To find a crystal among 13 crystals that contain selenium with a density of 3.07 g/cm³, within 0.10 g/cm³, the candidates were calculated one by one with PET-OMat-S, using UPET 0.3.1.

The following table lists the known mean atomic mass of each candidate.

```
candidate             mean atomic mass (u)
Hg6Te2SeS3 (P3m1)                    136.2
CuGeTeSe (P4/mmm)                     85.7
MnCu2SnSe2S2 (Fmm2)                   65.4
GaAgHg2Se3S (Cm)                     106.0
HgPbTeSe (Pmm2)                      153.6
K6SeS2 (I4/mmm)                       42.0
Mg3Cd4HgSe4S4 (P3m1)                  73.0
BaLi2SnSe4 (I-42m)                    73.2
Cd4TeSe3 (Amm2)                      101.8
Mg6TeSe4S (P3m1)                      51.8
Ag2GePbSe4 (I-4)                     101.4
Fe8Te6SeS (Amm2)                      82.7
Cd3Hg3Te5Se (P3m1)                   138.0
```

For crystals that contain selenium, a higher mean atomic mass had mostly coincided with a higher density in earlier results, so candidates were selected with this in mind.

First, Cd3Hg3Te5Se was calculated, with a result of 6.45 g/cm³. The result was too high. A candidate with a lower mean atomic mass was therefore chosen, MnCu2SnSe2S2 at 65.4 u, and it gave 4.87 g/cm³. Since the result was too high, the next candidate was chosen with a lower mean atomic mass. This was K6SeS2 (42.0 u), which gave 1.93 g/cm³. A linear estimate from the last two results put the target near a mean atomic mass of 51.1 u. The closest remaining candidate was Mg6TeSe4S (51.8 u), which gave 3.13 g/cm³. It was thus the crystal the search had aimed at, and no further candidates were examined.